Searching among sheets that contain zinc for a particular electron affinity

I had 12 sheets that contain zinc and wanted one with an electron affinity of 4.05 eV, give or take 0.03 eV. Using PBE+D3(BJ) in GPAW, I calculated the electron affinity for one candidate after another. Earlier calculations already give the band gap of each candidate, and I have collected them in the table below.

<table>
<tr><th>candidate</th><th>form</th><th>band gap (eV)</th></tr>
<tr><td>ZnPbSe2</td><td>single layer</td><td>1.402</td></tr>
<tr><td>MgZnH4O4</td><td>2 layers</td><td>2.600</td></tr>
<tr><td>ZnCl2</td><td>4 layers</td><td>4.317</td></tr>
<tr><td>ZnCd2Cl6</td><td>2 layers</td><td>3.850</td></tr>
<tr><td>ZnCdCl4</td><td>2 layers</td><td>3.921</td></tr>
<tr><td>MgZnI4</td><td>2 layers</td><td>2.016</td></tr>
<tr><td>MgZnBr4</td><td>2 layers</td><td>3.475</td></tr>
<tr><td>ZnPS3</td><td>3 layers</td><td>2.093</td></tr>
<tr><td>ZnPTe3</td><td>single layer</td><td>0.559</td></tr>
<tr><td>ZnCdP2S6</td><td>2 layers</td><td>2.071</td></tr>
<tr><td>MgZnCl4</td><td>3 layers</td><td>4.505</td></tr>
<tr><td>CaZnCl4</td><td>single layer</td><td>4.224</td></tr>
</table>

In earlier results for sheets that contain zinc, a larger band gap is mostly paired with a smaller electron affinity. I used that pattern to decide which candidate to try.

The first candidate is ZnCdCl4, and its electron affinity comes out as 3.88 eV.

That is too low, so next comes a crystal with a smaller band gap: ZnCd2Cl6, with 3.850 eV. It gives 4.05 eV.

That meets the target of 4.05 eV, so this crystal is the one.